### InP (wurtzite): thickness of a film with (10-10) faces required for a target minimum direct gap

The minimum direct gap of InP (wurtzite) is to be brought to 1.84 eV (tolerance 0.04 eV) by varying the thickness of a film with (10-10) faces. Each run uses PBE in VASP. All structures had been relaxed with LDA prior to the calculations. Only the following settings are open for runs: 3.6, 7.1, 10.7 and 14.3 Å.

Starting at 10.7 Å, the result is 1.15 eV. The value is below the target, and the direction is not yet known. Second run at 7.1 Å gives 1.27 eV. Same direction, further: run at 3.6 Å, giving 1.82 eV. That meets the target 1.84 eV within tolerance. Search stopped after three runs.